The question here is which of the 11 crystals of space group P3m1 comes to a minimum optical phonon frequency of 110 cm⁻¹, to within 5 cm⁻¹. Calculations are done one candidate at a time, with r2SCAN in the unnamed plane-wave code.

Values of mean nearest-neighbour distance from earlier calculations are listed for every candidate below.

```
candidate    mean nearest-neighbour distance (Å)
AlGa2InAs4                                 2.478
AlGa3In2Sb6                                2.687
ZnCd5S6                                    2.489
ZrHfAsC                                    2.445
Cd2HgTe3                                   2.840
Al5InP6                                    2.387
Al5InAs6                                   2.474
Al5InSb6                                   2.690
SrCeO3                                     2.293
GeSiC2                                     1.909
CuInS2                                     2.347
```

The choice was guided by earlier results for crystals of space group P3m1: where the mean nearest-neighbour distance is larger, the minimum optical phonon frequency is mostly lower.

The first candidate is AlGa2InAs4, with a minimum optical phonon frequency of 43 cm⁻¹.

As the result falls short of the target, the next candidate has a smaller mean nearest-neighbour distance. SrCeO3 (2.293 Å) yields 113 cm⁻¹.

The search ends with this crystal, whose result is within the tolerance.